The search covers 11 crystals that contain arsenic. Target: a Debye temperature of 274 K, tolerance 10 K. Each candidate is calculated separately with MACE-MPA-0 in MACE.

The mean atomic mass of each candidate is already known and is listed below.

| candidate | mean atomic mass (u) |
|---|---|
| In3SbAsP (Cm) | 95.4 |
| In3SbAs2 (P3m1) | 102.7 |
| Al3AsP2 (Cc) | 36.3 |
| Ta6As5P (P-62m) | 124.3 |
| Li2NbAsO6 (R3) | 27.8 |
| Ga6SbAs2P3 (Pm) | 65.2 |
| FeCoAs2 (Pmn2_1) | 66.2 |
| GaBiSbAs (R3m) | 118.8 |
| GaAlAs2 (P-4m2) | 61.6 |
| Al8Sb4As3P (C2) | 59.9 |
| K2Ca2AsP (P4mm) | 44.0 |

The choice of candidate follows a trend seen in earlier results for crystals that contain arsenic. There, a higher mean atomic mass mostly comes with a lower Debye temperature.

The search starts with Al3AsP2, which gives 466 K.

The result is above the target, so the next candidate has a higher mean atomic mass: In3SbAsP, at 95.4 u. It gives 210 K.

The last value is too low. Moving to a lower mean atomic mass, the next candidate is FeCoAs2, with 66.2 u. It gives 458 K.

The mean atomic mass window set by the results and the search rule, 66.2 u to 95.4 u, contains no untried candidate, so the search ends without a match. The closest result was for In3SbAsP, which gave 210 K.